We seek, among 11 crystals of space group Pm that contain arsenic, a crystal whose shear modulus equals 40.10 GPa to within 0.80 GPa. Each candidate is computed in turn with r2SCAN in VASP. For each candidate, the formation energy from earlier calculations is shown below.

<table>
<tr><th>candidate</th><th>formation energy (eV/atom)</th></tr>
<tr><td>GaAl3As4</td><td>-0.578</td></tr>
<tr><td>Al3GaAs2P2</td><td>-0.628</td></tr>
<tr><td>Ga4AsP3</td><td>-0.488</td></tr>
<tr><td>Al3GaSb3As</td><td>-0.299</td></tr>
<tr><td>Al2In2BiAs3</td><td>-0.346</td></tr>
<tr><td>Al2In2SbAs3</td><td>-0.416</td></tr>
<tr><td>Al4AsP3</td><td>-0.708</td></tr>
<tr><td>Ag6AsPSe8</td><td>-0.136</td></tr>
<tr><td>In4AsP3</td><td>-0.366</td></tr>
<tr><td>AlInSbAs</td><td>-0.330</td></tr>
<tr><td>Al3GaSbAs3</td><td>-0.477</td></tr>
</table>

Guided by earlier results for crystals of space group Pm that contain arsenic, in which a higher formation energy mostly accompanies a lower shear modulus, the search picks candidates accordingly. We begin with Al4AsP3, obtaining 48.98 GPa. Since the value is too high, GaAl3As4 is tried next, having a higher formation energy of -0.578 eV/atom. It yields 44.61 GPa. Next comes Al2In2SbAs3, whose formation energy of -0.416 eV/atom is closest to the linear estimate of -0.444 eV/atom. Its result is 33.49 GPa. Following a straight line through the last two results points to a formation energy of roughly -0.512 eV/atom. The nearest candidate, Ga4AsP3 with -0.488 eV/atom, gives 54.96 GPa. Linear estimation from the latest pair suggests a formation energy near -0.438 eV/atom, so Al3GaSbAs3 (-0.477 eV/atom) is next, yielding 40.53 GPa. Matching the target of 40.10 GPa, this crystal is the one sought, found after five runs.